The aim here is to find, among 8 crystals of space group R3m, one with a mean nearest-neighbour distance of 1.9737 Å to within 0.0300 Å. Each candidate gets its own PBEsol calculation in VASP, one after the other.

The mean atomic mass is already known for every candidate and is listed below.

```
candidate	mean atomic mass (u)
Y2PdPtBi2	149.5
Mg3GaInO6	32.1
MnCdTeSe	93.5
RbBrO3	42.7
ZrNb3WC5	61.4
Al3In2As5	68.5
ZrTiWC2	69.4
MgCdGe2O4	43.2
```

For crystals of space group R3m, past results suggest that a larger mean nearest-neighbour distance usually comes with a higher mean atomic mass. We pick candidates with that in mind.

We began with MgCdGe2O4, whose mean nearest-neighbour distance comes out at 2.0340 Å.

The result is above the target, so the next pick has a lower mean atomic mass. That is Mg3GaInO6, with 32.1 u, and it gives 1.9730 Å.

So this is the crystal we were looking for, and the search ends after two runs.